## Worked solution: a target minimum direct gap among crystals that contain caesium

I want to find, among 11 crystals that contain caesium, one with a minimum direct gap of 2.938 eV within 0.100 eV. Each candidate is calculated separately with PBE in ABINIT 10.8.3. All structures were first relaxed with PBEsol, and I used them as they were.

Known in advance is the mean atomic mass of each candidate, as follows.

\begin{tabular}{lrr}
\hline
candidate & structure & mean atomic mass (u) \\
\hline
Cs4HfPbCl12 & R-3m & 74.60 \\
Cs2GeSnI6 & P4/m & 121.86 \\
Cs2LiGaCl6 & R-3m & 55.52 \\
Cs2InAgCl6 & Fm-3m & 70.12 \\
Cs4Au6S5 & P31m & 124.92 \\
CsAuO & Cmcm & 115.29 \\
Cs2SnI3Br3 & Fmm2 & 111.66 \\
CsSnI2Br & P4/mmm & 117.06 \\
CsKPb2Cl6 & P4/mmm & 79.91 \\
Cs2IBrO6 & Cm & 56.86 \\
CsPbCl3 & Amm2 & 89.29 \\
\hline
\end{tabular}

Earlier results for crystals that contain caesium show that those with a higher mean atomic mass mostly have a smaller minimum direct gap. I use this to choose the next candidate. I start with Cs2InAgCl6, whose minimum direct gap comes out as 0.903 eV. The value is too low, so the next candidate is Cs2LiGaCl6, with a lower mean atomic mass of 55.52 u. It yields 3.141 eV. A linear estimate from the last two results gives a mean atomic mass of about 56.84 u. The closest remaining candidate is Cs2IBrO6 (56.86 u), which yields 3.111 eV. Result of the search: none. With the rule I applied and the values obtained in three runs, the wanted mean atomic mass should be between 56.86 u and 70.12 u. I checked the untried candidates, and none of them has a mean atomic mass in that range. The nearest of the computed results belongs to Cs2IBrO6, at 3.111 eV.